# Choosing the strain along [0001] under uniaxial stress for a set volume per atom in V3Ga3N8 (P-6)

The task is to find the strain along [0001] under uniaxial stress at which V3Ga3N8 (P-6) has a volume per atom of 13.41 Å³, within 0.01 Å³. The calculations use MACE-MPA-0 in MACE 0.3.16. The available settings are limited to -1.5, 0, +1.5 and +3 %.

The search starts at +3 %. The result is 13.48 Å³. So far the value is too high. It is known that stretching a crystal usually gives it more volume. This points to 0 % as the next setting. The result is 13.34 Å³. By a straight line through the last two results, the target lies at about +1.5 %. The nearest setting available is +1.5 %. There the result is 13.41 Å³. This lies within the tolerance. The search ends after three runs.